Exercise: search 9 crystals of space group Fm-3m that contain iron for a mean nearest-neighbour distance of 2.755 Å. The tolerance is 0.030 Å. We calculate one candidate at a time with PBE in VASP 6.6.1.

Each candidate's mean atomic mass is given below. These values are known before the search begins.

| candidate | mean atomic mass (u) |
|---|---|
| Cs2NaFeF6 | 45.9 |
| Ba2LaFeO6 | 56.5 |
| Fe3Sn | 71.6 |
| La2AlFeO6 | 45.7 |
| Ta3Fe | 149.7 |
| TaFePb2Se6 | 112.5 |
| Mn6FeIrN2 | 60.6 |
| ZnFe6HgC2 | 62.5 |
| Fe2Co21B6 | 48.8 |

For crystals of space group Fm-3m that contain iron, earlier results link the mean atomic mass to the mean nearest-neighbour distance. A higher mean atomic mass mostly comes with a larger mean nearest-neighbour distance. The search follows this trend.

Step 1: calculate ZnFe6HgC2. The result is 2.075 Å. That value is too low. A higher mean atomic mass should help, so we try Ta3Fe (149.7 u). The result is 2.759 Å. The result agrees with the target 2.755 Å within the tolerance. The search ends with this crystal after two runs.